# Choice of the strain along [001] under uniaxial stress for a given minimum direct gap of Si3SnO8 (Cmmm)

Calculations with LDA in VASP 6.6.1 are used to find at which strain along [001] under uniaxial stress the minimum direct gap of Si3SnO8 (Cmmm) comes to 3.80 eV, within 0.02 eV. Only the settings -2.4, -1.6, -0.8 and 0 % can be used.

A first calculation at -1.6 % yields 3.77 eV.

The result falls short of the target. With one point the direction is unknown, so we try -0.8 %, which gives 3.69 eV.

That moved away from the target. We switch to -2.4 % and get 3.85 eV.

The search ends without a match. The target of 3.80 eV sits between the results for -2.4 % and -1.6 %. These settings are adjacent, and neither result is close enough. The best is -1.6 %, giving 3.77 eV. Interpolating linearly gives an estimate of about -1.90 %.